Using EAM in LAMMPS, we search for the biaxial strain in the (111) plane at which the strain normal to the plane of Fe7Ni (Im-3m) equals -0.3 %, give or take 0.1 %. Calculations are available only at -1.6, -0.8, +0.8 and +1.6 %, so the answer has to be one of these settings.

A first calculation at -0.8 % yields 0.4 %. At present the result is too high. We know that a crystal that is stretched in a plane usually gets thinner across it, and this points towards +0.8 %. That setting gives -0.4 %. The result is therefore acceptable and no further runs are needed.